Aim of this experiment: find the strain along [0001] under uniaxial stress that brings the uniaxial stress of CdSe (wurtzite) to 1.30 GPa (tolerance 0.10 GPa). Method: PBEsol, as implemented in GPAW. In this protocol, the allowed settings are fixed to -2, -1, +1 and +2 %. Intermediate settings cannot be run.

We begin with -2 %, which yields -1.15 GPa.
Known from physics: more stretching needs more tensile stress. With the current value too low, the search moves to -1 % and obtains -0.58 GPa.
A straight line through the two latest points gives about +2.3 %. We run the nearest available setting, +2 %, and get 1.23 GPa.
The target is reached within the tolerance after three runs, and the search is complete.